Identification of a crystal with a specified volume per atom among crystals that contain nitrogen

For 10 crystals that contain nitrogen, the task is to find one whose volume per atom equals 10.45 Å³ within 0.20 Å³, by calculating the volume per atom of single candidates in VASP 6.6.1 with PBE+D3(BJ). The mean atomic mass is known for all candidates, as shown in the table.

\begin{tabular}{lrr}
\hline
candidate & structure & mean atomic mass (u) \\
\hline
Ge3N4 & P6\_3/m & 39 \\
Si16N & P1 & 27 \\
Cu3N & ReO3 type & 51 \\
GaN & rock salt & 42 \\
H7C2SN & Cc & 7 \\
PN & P4/mmm & 22 \\
Si3N4 & P6\_3 & 20 \\
GaN & P4/nmm & 42 \\
BN & C2/m & 12 \\
TaN & WC type & 97 \\
\hline
\end{tabular}

For crystals that contain nitrogen, earlier results indicate that the volume per atom is mostly larger where the mean atomic mass is higher. The candidates are chosen on this basis.

H7C2SN was calculated first and yielded 9.37 Å³.

To bring the value up, the next pick had a higher mean atomic mass. It was Si3N4, whose mean atomic mass was 20 u, and the result was 10.43 Å³.

The value falls within the tolerance, so the search was stopped at this crystal.